### A target transverse speed of sound among crystals of four elements

This section searches 16 crystals of four elements for a transverse speed of sound of 5.119 km/s, with a tolerance of 0.100 km/s. The calculations use PET-MAD-S 1.6 in UPET and proceed candidate by candidate. The table below lists the mean nearest-neighbour distance of each candidate, as known from earlier calculations.

```
candidate     structure  mean nearest-neighbour distance (Å)
InBAsP             P3m1                                 2.15
HfTi2CN2           P3m1                                 2.16
YAl4GaN6             Cm                                 1.91
Ga3In3Sb5P           Pm                                 2.63
Li2SbPO6            R-3                                 1.78
BaMgI2F2             Cm                                 2.42
Li3AgPd2H4         Amm2                                 1.84
Zn3Hg3Te4Se2       P3m1                                 2.64
MgIn2SnAs4           P1                                 2.61
Sc3Ga2InN6         P2/m                                 2.19
TaNb2CN2           P3m1                                 2.23
MgZn3HgSe5          R3m                                 2.49
Ca3Ag3As2P          P-6                                 2.80
Hf2NbMoN4         P-6m2                                 2.21
In3AsPN            P3m1                                 2.37
InBSbAs              Pm                                 2.33
```

Among crystals of four elements, a larger mean nearest-neighbour distance has in earlier results mostly gone together with a lower transverse speed of sound. The search draws on this tendency.

1. The first candidate is YAl4GaN6. Its transverse speed of sound comes out as 4.564 km/s.
2. The value lies below the target. A smaller mean nearest-neighbour distance is called for, and Li2SbPO6, at 1.78 Å, gives 5.116 km/s.

With this result the target is met within the tolerance. This crystal is the answer, and the search took two runs.